ScGa2InO6 (R3): finding the biaxial strain in the (0001) plane that gives the wanted mean nearest-neighbour distance

This report tracks a search: we vary the biaxial strain in the (0001) plane for ScGa2InO6 (R3) until its mean nearest-neighbour distance reaches 1.960 Å within 0.001 Å, calculating with r2SCAN in VASP. At present the workflow accepts just the settings -1.5, -0.75, 0, +0.75 and +1.5 %.

Our first run uses 0 % and returns 1.973 Å. The current value is too high, and stretching a crystal usually moves its atoms apart. The next run therefore uses -1.5 % and returns 1.960 Å. This falls within the tolerance, which completes the search in two runs.